Task: find which of 9 crystals that contain nitrogen has a band gap of 1.269 eV, within 0.070 eV. Band gap is calculated one candidate at a time with LDA in SIESTA 5.4.2. The calculations used structures previously relaxed with PBE.

Each candidate's mean atomic mass is known in advance:

| candidate | structure | mean atomic mass (u) |
|---|---|---|
| ScAlIn2N4 | Pm | 44.7 |
| TaAlN2 | P-3m1 | 59.0 |
| TaWN2 | P-6m2 | 98.2 |
| ZrNb2Si2N5 | R3m | 40.3 |
| Y2Sc2GaN5 | R3m | 40.7 |
| ZrSi2N4 | P2_1/m | 29.1 |
| ScAlInN3 | Imm2 | 38.1 |
| Zr2HfCN2 | C2 | 66.8 |
| GaN | zinc blende | 41.9 |

In earlier results for crystals that contain nitrogen, the mean atomic mass and the band gap mostly move in opposite directions. A candidate with a higher mean atomic mass is therefore expected to have a smaller band gap.

First run: Zr2HfCN2, giving 0.000 eV. ScAlInN3 follows, chosen for its lower mean atomic mass of 38.1 u. Result: 1.710 eV. The last two results, joined by a straight line, point to a mean atomic mass of about 45.5 u. Next is ScAlIn2N4 (44.7 u): 1.240 eV. The result lies within the tolerance, so the search stops at this crystal.